## Searching crystals that contain sulfur for a given band gap

A crystal is sought among 12 crystals that contain sulfur whose band gap lies within 0.1 eV of 0.7 eV. The candidates are calculated in turn with GLLB-SC, run in GPAW. Before these calculations, the structures had been relaxed with a different method, PBEsol.

The mean atomic mass of each candidate is already known and listed below.

```json
[
  {"candidate": "MgCd5S6 (P3m1)", "mean atomic mass (u)": 64.89},
  {"candidate": "Ge3TeSeS (Cm)", "mean atomic mass (u)": 76.09},
  {"candidate": "FeS2 (Pa-3)", "mean atomic mass (u)": 39.99},
  {"candidate": "MgCu2SnS4 (I-4)", "mean atomic mass (u)": 49.79},
  {"candidate": "MgSiS3 (Cc)", "mean atomic mass (u)": 29.71},
  {"candidate": "BiSbTe2S (Pm)", "mean atomic mass (u)": 123.60},
  {"candidate": "ZnAg2SnS4 (I-42m)", "mean atomic mass (u)": 66.01},
  {"candidate": "ZnIn2S4 (spinel)", "mean atomic mass (u)": 60.47},
  {"candidate": "SnPb4S5 (C2/m)", "mean atomic mass (u)": 110.78},
  {"candidate": "FeAsS (P2_1/c)", "mean atomic mass (u)": 54.28},
  {"candidate": "AgBiS2 (R-3m)", "mean atomic mass (u)": 95.24},
  {"candidate": "InAgS2 (I-42d)", "mean atomic mass (u)": 71.70}
]
```

For crystals that contain sulfur, earlier results suggest that a higher mean atomic mass usually comes with a smaller band gap, so the choice follows that trend.

We start with MgCu2SnS4, which gives 1.5 eV. This is too high, so a crystal with a higher mean atomic mass is taken next: ZnAg2SnS4, with 66.01 u. It gives 1.1 eV. Joining the last two results by a straight line gives a mean atomic mass of about 82.23 u for the target. Among those left, Ge3TeSeS is closest, at 76.09 u, and it gives 0.7 eV. This matches the target of 0.7 eV within the tolerance. The crystal sought has been found.